# Looking through crystals of space group I4mm for a suitable maximum zone-centre phonon frequency without LO shift

Using UPET 0.3.1 with PET-OMat-S, the maximum zone-centre phonon frequency without LO shift is calculated for one candidate at a time, to find which of 13 crystals of space group I4mm has a value of 179.52 cm⁻¹, within 20.00 cm⁻¹.

From previous calculations, the bulk modulus is known for all of the candidates. These values are collected in the table.

| candidate | bulk modulus (GPa) |
|---|---|
| VAlMo | 162 |
| Nb3ZnNi | 155 |
| SrAg2BiP | 48 |
| Zr2NbCN2 | 245 |
| LaGaNi2Si | 101 |
| FeCoPt | 182 |
| Al4CoNiPt2 | 160 |
| LaInRh2Bi | 79 |
| AlNiPt | 182 |
| Ti2MoCN2 | 274 |
| HfTiVN3 | 248 |
| NaRhGe3 | 70 |
| Al6CuRuMo | 104 |

The choice of candidates was guided by a trend seen in earlier results for crystals of space group I4mm: those with a higher bulk modulus mostly have a higher maximum zone-centre phonon frequency without LO shift.

For the first candidate, AlNiPt, the calculated maximum zone-centre phonon frequency without LO shift is 322.10 cm⁻¹.

Since the result is above the target, a crystal with a lower bulk modulus is chosen next. This is LaGaNi2Si, whose bulk modulus is 101 GPa, and it gives 335.62 cm⁻¹.

The result for LaGaNi2Si does not follow the rule of thumb and lies further from the target. This means that other things besides the bulk modulus play a part, and the search goes on. Since the result is above the target, a crystal with a lower bulk modulus is chosen next. This is NaRhGe3, whose bulk modulus is 70 GPa, and it gives 227.01 cm⁻¹.

The last two results give a straight line. The target lies at a bulk modulus of about 56 GPa. Of the candidates left, SrAg2BiP is closest (48 GPa). It gives 175.14 cm⁻¹.

This matches the target of 179.52 cm⁻¹ within the tolerance, so the search among the crystals ends here.